**Searching crystals of space group R3c that contain oxygen for a wanted band gap**

The aim is to find, among 11 crystals of space group R3c that contain oxygen, a crystal whose band gap is 4.6 eV within 0.2 eV. We calculate one candidate after another, using PBE in CP2K. The following table summarises what earlier calculations tell us about the formation energy of each candidate.

```
candidate	formation energy (eV/atom)
YScO3	-3.5403
LiNbO3	-2.5565
TiRuO3	-1.9706
TiAlO3	-2.8136
TiGaO3	-2.2258
MgTiO3	-2.9058
ScInO3	-2.5000
TiInO3	-2.1267
MgZrO3	-3.0821
NaNbO3	-2.4846
LaScO3	-3.4776
```

To choose the next candidate, we rely on a trend seen in earlier results for crystals of space group R3c that contain oxygen: a higher formation energy mostly comes with a smaller band gap.

TiGaO3 goes first, with a band gap of 0.0 eV.

To bring the result up, we choose LaScO3, whose formation energy is lower at -3.4776 eV/atom. The calculation gives 4.2 eV.

Since this falls short, the next candidate should have a lower formation energy. We take YScO3, with -3.5403 eV/atom, and get 4.5 eV.

With this result inside the tolerance, the search has found its crystal after three runs.